Among 12 films with (100) faces, an ionisation energy of 7.284 eV, within 0.090 eV, is sought. Each candidate is calculated in turn with HSE06@PBE in GPAW 26.7.0. Structures were relaxed beforehand with r2SCAN.

The table gives the band gap of every candidate from earlier calculations.

```
candidate,crystal structure,film,band gap (eV)
AlGa4As5(100),Imm2,4.0 Å,2.35
GaAlAs2(100),Pmn2_1,6.0 Å,0.94
Cs2PdI6(100),I4/mmm,9.2 Å,1.77
BaZrS3(100),Pnma,3.5 Å,1.95
SrHBr(100),P4/nmm,6.3 Å,4.74
CdPb2S3(100),Immm,8.0 Å,2.02
Al2B3As5(100),C2,16.5 Å,1.47
PbHBrO(100),Pnma,10.9 Å,3.79
MgHg2Te3(100),I-4m2,4.6 Å,2.17
CsAuBr3(100),I4/mmm,11.5 Å,1.61
AlGa2Sb2As(100),Imm2,8.6 Å,1.08
ZrHf3O8(100),Cmmm,10.3 Å,4.59
```

Earlier results for films with (100) faces show that a larger band gap mostly goes with a higher ionisation energy. This guides the choice of candidates. For AlGa2Sb2As(100), the first candidate, the ionisation energy is 4.967 eV. The result lies below the target, so PbHBrO(100) is tried next, as its band gap is larger (3.79 eV). It gives 7.281 eV. The result is within the tolerance. This crystal is the one sought, found after two runs.